For Al3SbAs2 (I-4m2), the strain along [001] under uniaxial stress is sought at which the uniaxial stress equals -0.733 GPa, within 0.100 GPa. Calculations with r2SCAN, carried out in GPAW, provide the answer. It should be understood that results can be obtained solely at -1.5, -0.75, +0.75 and +1.5 %.

The initial run is made at +1.5 %. It gives 1.105 GPa.

At this stage the result is too high. It is known that more stretching needs more tensile stress, and the search therefore moves to +0.75 %, where the value is 0.543 GPa.

A straight line through the last two runs reaches the target at about -0.95 %. The nearest available setting is -0.75 %, which gives -0.530 GPa.

The last step went in the right direction but not far enough. The next run, at -1.5 %, gives -1.040 GPa.

Although the target of -0.733 GPa is enclosed by the results for -1.5 % and -0.75 %, two neighbouring settings, both miss the tolerance. The best available setting is therefore -0.75 %, with -0.530 GPa. By linear interpolation, the target would be reached at about -1.05 %.

For reference, every run is collected below in the order of execution.

```
strain (%)  uniaxial stress (GPa)
1.5                         1.105
0.75                        0.543
-0.75                      -0.530
-1.5                       -1.040
```